### Screening crystals of three elements by band gap

Target: a band gap of 3.4 eV, within 0.1 eV. Candidates: 11 crystals of three elements. Each is calculated with PBE0 in the unnamed code, one at a time. Relaxation of the structures was done earlier with PBEsol, not with the method used here. We already have the mean atomic mass for every candidate, as follows.

```
candidate         mean atomic mass (u)
YRh3C (Pm-3m)                     81.9
In4Se3S (Pm)                      91.0
RbCd4P3 (R-3m)                    78.5
MgZnSe2 (R3m)                     61.9
MgZnTe2 (R3m)                     86.2
HfTi3O8 (Cm)                      37.5
Ga3As2P (P3m1)                    65.0
Nb4Cu2O11 (C2/m)                  39.7
LaGaO3 (Imma)                     51.3
Zn3SeS2 (Cm)                      56.5
NaNbO3 (R3c)                      32.8
```

Earlier results for crystals of three elements show that those with a higher mean atomic mass mostly have a smaller band gap. This guides the choice.

We start with In4Se3S, which gives 1.6 eV. The value is below the target, so we pick a lower mean atomic mass. Ga3As2P has 65.0 u and gives 2.3 eV. Too low. Next is Zn3SeS2, whose mean atomic mass is lower at 56.5 u. The result is 3.6 eV. A linear estimate from the last two results gives a mean atomic mass of about 57.8 u. The closest remaining candidate is MgZnSe2 (61.9 u), which gives 3.4 eV. This meets the target of 3.4 eV. The search ends here.